Let's find which biaxial strain in the (001) plane brings the minimum optical phonon frequency of Li2O (antifluorite) to 414 cm⁻¹, within 3 cm⁻¹. The calculations use PBE in VASP 6.6.1. We can only run the calculation at a fixed set of settings, namely 0, +1.2, +2.4 and +3.6 %.

At 0 %, the first calculation comes out at 431 cm⁻¹. So the opening run was at the edge of the range, and it gave too high a value. There is no room to go further out, which means every remaining candidate is on one side. We take +2.4 % next and get 396 cm⁻¹. If we draw a straight line through the last two runs, it reaches the target at about +1.2 %. The nearest setting we can use is +1.2 %, and that gives 414 cm⁻¹. That is within the tolerance, so the search ends here, after three runs.